The question here is at which strain along [100] under uniaxial stress the mean nearest-neighbour distance of AlGaIn4Sb6 (Cm) reaches 2.7375 Å, within 0.0005 Å. Calculations with PBEsol in VASP 6.6.1 are used to answer it. The available settings are limited to 0, +1, +2 and +3 %, and no runs are possible between or beyond them.

Starting at 0 %, the calculation gives 2.7270 Å.

With the result too low, the choice of the next setting follows from the fact that stretching a crystal usually moves its atoms apart. Running +1 % gives 2.7302 Å.

A linear estimate from the last two runs puts the target at about +3.3 %. We run the nearest available setting, +3 %, and get 2.7374 Å.

This meets the tolerance, and no further runs are needed.